Searching films with (110) faces for a given electron affinity

This search runs through 13 films with (110) faces one by one. It stops at an electron affinity of 4.750 eV, within 0.100 eV. All calculations use PBE in GPAW with local orbitals. Earlier calculations give the band gap of each candidate:

| candidate | crystal structure | film | band gap (eV) |
|---|---|---|---|
| MgTe(110) | zinc blende | 11.5 Å | 2.426 |
| NbNO(110) | I4_1md | 7.0 Å | 1.647 |
| K2BrCl(110) | P4/mmm | 13.1 Å | 4.488 |
| SiO2(110) | I-4 | 6.3 Å | 3.880 |
| SnC(110) | zinc blende | 5.4 Å, H-capped | 2.421 |
| HgSe(110) | zinc blende | 15.5 Å | 0.148 |
| InAs(110) | zinc blende | 6.5 Å | 0.555 |
| BaCl2(110) | – | 10 Å, Ba at the surface | 4.760 |
| NaCl(110) | rock salt | 8.0 Å | 4.223 |
| AgIO4(110) | I-42m | 7.4 Å | 0.632 |
| MgSnPb4S6(110) | P2/m | 3.6 Å | 0.306 |
| LiCuH2(110) | I-42d | 4.5 Å | 1.787 |
| Sn2TeS3(110) | Imm2 | 10.9 Å | 0.148 |

Earlier results cover films with (110) faces. In these, the electron affinity is mostly smaller where the band gap is larger. The search uses this as a guide.

Candidate one is Sn2TeS3(110). Result: 5.169 eV. Too high. AgIO4(110), with a larger band gap of 0.632 eV, comes next. It yields 5.912 eV. AgIO4(110) breaks the rule of thumb. Its result lies further from the target. So the band gap is not all that counts. To lower the result, LiCuH2(110) is taken next, with a larger band gap of 1.787 eV. It gives 2.167 eV. That is too low. The next candidate has a smaller band gap: NbNO(110), at 1.647 eV. It gives 4.689 eV. The result matches 4.750 eV. This crystal is the answer.